There are 12 crystals that contain lead to choose from. The aim is a formation energy of -1.20 eV/atom, within 0.10 eV/atom. Candidates are calculated one after the other with PBE in Quantum ESPRESSO.

Each candidate's volume per atom is available from earlier calculations. These values appear in the table that follows.

```json
[
  {"candidate": "SiPb3 (R3m)", "volume per atom (Å³)": 37.293},
  {"candidate": "HfMoPbO6 (F-43m)", "volume per atom (Å³)": 14.316},
  {"candidate": "AlPb3 (P-6m2)", "volume per atom (Å³)": 28.757},
  {"candidate": "PbSe (rock salt)", "volume per atom (Å³)": 29.972},
  {"candidate": "CaHf2PbO6 (P4/mmm)", "volume per atom (Å³)": 14.172},
  {"candidate": "HfAl2PbO6 (Imm2)", "volume per atom (Å³)": 10.880},
  {"candidate": "Ba2SrTi4PbO12 (Cm)", "volume per atom (Å³)": 13.055},
  {"candidate": "Ba4Sn5PbO15 (P4/mmm)", "volume per atom (Å³)": 14.410},
  {"candidate": "SrPbO3 (Cmcm)", "volume per atom (Å³)": 14.991},
  {"candidate": "GaPb (R-3m)", "volume per atom (Å³)": 26.524},
  {"candidate": "CaHfTiPbO6 (I-4)", "volume per atom (Å³)": 12.818},
  {"candidate": "Si3GePb4C8 (I-4m2)", "volume per atom (Å³)": 14.342}
]
```

Among crystals that contain lead, a larger volume per atom mostly goes with a higher formation energy. We use this to guide the search.

First, AlPb3 is calculated. Its formation energy is 0.16 eV/atom.

This is too high. The next candidate should have a smaller volume per atom. We take SrPbO3, with a volume per atom of 14.991 Å³. It gives -1.70 eV/atom.

This is too low. The next candidate should have a larger volume per atom. We take GaPb, with a volume per atom of 26.524 Å³. It gives 0.10 eV/atom.

The search ends here without a match. The results so far, together with the rule that guided the search, place the wanted crystal at a volume per atom between 14.991 Å³ and 26.524 Å³. None of the untried candidates lies in that range. The closest result was that of SrPbO3, at -1.70 eV/atom.